**Crystals of space group Cm: selection by minimum optical phonon frequency**

Target: minimum optical phonon frequency of 169 cm⁻¹, tolerance 4 cm⁻¹, among 11 crystals of space group Cm. Minimum optical phonon frequency is computed per candidate, using PBE in VASP 6.6.1. For each candidate, volume per atom is already known from earlier calculations:

```
candidate    volume per atom (Å³)
Mg3ZnO4                    12.208
Mg3ZnSe4                   26.095
Y2ScNbO7                   16.070
CsLiH4SO5                  13.266
Ga3Sn                      23.143
Lu3GaO6                    13.794
Cd3TeSeS                   30.466
Ga5AsP4                    21.405
YSc2AlN4                   11.747
AlGa3Bi2As2                28.229
Mg3ZnS4                    22.341
```

For crystals of space group Cm, a larger volume per atom has mostly gone with a lower minimum optical phonon frequency in earlier results. That trend steers the selection. First candidate: Cd3TeSeS. Minimum optical phonon frequency: 37 cm⁻¹. This lies below the target. A crystal with a smaller volume per atom is tried next: YSc2AlN4, at 11.747 Å³. The result is 167 cm⁻¹. Match found after two runs: this is the crystal that was sought.